### Adjusting thickness of a film with (0001) faces to reach a target electron affinity for MgSiO3 (R-3)

PBE calculations in VASP 6.6.1 are used to find the thickness of a film with (0001) faces at which MgSiO3 (R-3) has an electron affinity of 1.290 eV, to within 0.010 eV. Calculations can be done at 4.6, 9.1, 13.7 and 18.3 Å only.

The first run, at 13.7 Å, gives 1.059 eV. The value is below the target, and the direction is not yet known. Second run at 9.1 Å gives 1.100 eV.

The last step moved toward the target but fell short, so 4.6 Å is next. It gives 1.292 eV. This is within the tolerance, so the search ends.